# Finding the biaxial strain in the (001) plane that gives SnSiO4 (Cmmm) its target band gap

At which biaxial strain in the (001) plane does the band gap of SnSiO4 (Cmmm) hit 3.872 eV, within 0.030 eV? We find out by running HSE06@PBE calculations in GPAW 26.7.0. Before these calculations, the structures were relaxed with a different method, PBE. The settings available for runs are -1.5, -0.75, 0, +0.75 and +1.5 %, and only those.

The first run, at +0.75 %, gives 3.539 eV.
Too low so far. One run is not enough to know which way to go, so a second one at −0.75 % follows, giving 3.788 eV.
The straight line through the two most recent runs hits the target around −1.26 %. At −1.5 %, the nearest available setting, we get 3.921 eV.
This one does not converge on a setting. The target, 3.872 eV, lies between what −1.5 % and −0.75 % give, and both are outside the tolerance. −1.5 % comes closest with 3.921 eV. Linear interpolation suggests about −1.22 % would hit it.